### Finding a match for a given minimum direct gap in crystals of space group C222 that contain oxygen

There are 8 crystals of space group C222 that contain oxygen. We need one with a minimum direct gap of 1.8 eV within 0.1 eV. Each candidate is run separately with LDA in GPAW. From earlier calculations, the formation energy of every candidate is known. It is listed below.

```
candidate,formation energy (eV/atom)
Ge2SnO6,-1.6589
Zr3HfO8,-3.8179
TiGe2O6,-2.2438
TiSi2O6,-3.0736
Si2CO6,-2.3502
HfSi2O6,-3.1557
ZrGe2O6,-2.3319
SnC2O6,-1.2890
```

The choice follows a trend seen in earlier results. For crystals of space group C222 that contain oxygen, those with a higher formation energy mostly have a smaller minimum direct gap. The first run is on Si2CO6. It gives 5.9 eV. Above target. Next candidate: SnC2O6, whose formation energy is higher at −1.2890 eV/atom. Result: 1.8 eV. This is the crystal that was looked for. The search ends after two runs.